The aim of this series is to determine at which biaxial strain in the (001) plane the volume per atom of Cd5Hg2Te6Se (Imm2) reaches 35.83 Å³, within 0.03 Å³. Calculations with PBE in the unnamed code are used to answer this. The runs are restricted to 0, +1, +2 and +3 %, and no other settings are available.

The initial run was made at 0 % and produced 35.39 Å³. It is established that stretching a crystal usually gives it more volume. Given that the value so far is too low, the next setting to examine is +1 %, and its result is 35.62 Å³. A straight line through the last two runs reaches the target at about +1.9 %. The nearest available setting is +2 %, which gave 35.84 Å³. This value agrees with the target of 35.83 Å³ within the tolerance, and the search ends here.